We look for the share of As replaced by P that brings the lattice parameter a of AlAs (zinc blende) to 5.7299 Å, within 0.0100 Å, calculating each setting with LAK in VASP 6.6.1. Only the settings 0, 25, 50, 75 and 100 % are available, so the search is limited to these values.

Run one is at 50 %. It gives 5.6126 Å.

This falls short of the target. A second run at 25 % shows how the value responds, giving 5.6717 Å.

Following a straight line through the two latest results, the target should lie near 0 %. The run at 0 %, the nearest setting, gives 5.7317 Å.

This is within the tolerance, so the search ends here.